The task: find, among 11 crystals of three elements, a crystal whose transverse speed of sound is 4.46 km/s within 0.09 km/s. We run PBE in VASP, one candidate at a time.

Here is the mean nearest-neighbour distance of each candidate, as found in earlier calculations.

```
candidate              mean nearest-neighbour distance (Å)
HfTiC2 (P4/mmm)                                     2.2499
CaCuO2 (P4/mmm)                                     2.0852
ScAlN2 (R-3m)                                       2.1278
MgSiN2 (P3m1)                                       1.7933
HfWO4 (P4/mmm)                                      2.1544
Al3PN2 (P3m1)                                       1.9782
NbW2Mo (Pm)                                         2.7660
SiGe5N8 (I-4)                                       1.8192
ScRh3B (Pm-3m)                                      2.2302
ZrGeO4 (P2_1)                                       1.9304
AlGaAu (half-Heusler)                               2.6439
```

Among crystals of three elements, a larger mean nearest-neighbour distance has mostly gone with a lower transverse speed of sound in earlier results. That guides which candidate we try.

Starting with HfWO4, we get 3.14 km/s. Below the target, so a smaller mean nearest-neighbour distance is next: SiGe5N8 with 1.8192 Å. Result: 4.50 km/s. That matches the target 4.46 km/s within the tolerance, so this is the crystal we wanted.